### Finding the shear strain ε_xy at which AlN (zinc blende) reaches a target band gap

Calculations with PBE in the unnamed plane-wave code are used to determine the shear strain ε_xy at which the band gap of AlN (zinc blende) equals 3.20 eV, within a tolerance of 0.01 eV. The setup permits calculations at 0, +0.29, +0.57, +0.86, +1.14, +1.43, +1.71 and +2 %, and no other values can be chosen.

A first calculation is made at +0.86 %. The result is 3.23 eV.
The result exceeds the target. With only one run, the direction is not yet known, so +1.14 % is tried next, giving 3.20 eV.
With this value the target of 3.20 eV is met within the tolerance, and the search is finished.